You want to know what biaxial strain in the (11-20) plane brings the volume per atom of TiCrC2 (R-3m) to 9.42 Å³, give or take 0.02 Å³. I find out with SevenNet-l3i5 in SevenNet 0.13.0. The available runs cover -1.6, -0.8, 0, +0.8 and +1.6 %, with nothing in between.

At 0 %, the first run comes out at 9.24 Å³. At this point the result is too low, and stretching a crystal usually gives it more volume. That points to +1.6 %, and the run there gives 9.41 Å³. This meets the target 9.42 Å³ within the tolerance, so no further runs are needed.